Runs with r2SCAN in VASP 6.6.1 determine at which strain along [100] under uniaxial stress the mean nearest-neighbour distance of ZrTa3C4 (C2/m) comes to 2.2384 Å, within 0.0004 Å. Calculations are available only at -1.6, -0.8, 0, +0.8 and +1.6 %.

We start at −0.8 % and obtain 2.2323 Å. Because stretching a crystal usually moves its atoms apart, a value that is too low points to the next setting, +0.8 %. It gives 2.2366 Å. By linear estimate from the last two runs, the target lies at about +1.47 %. The run at +1.6 %, the nearest setting available, gives 2.2384 Å. This satisfies the target within tolerance, and the search ends.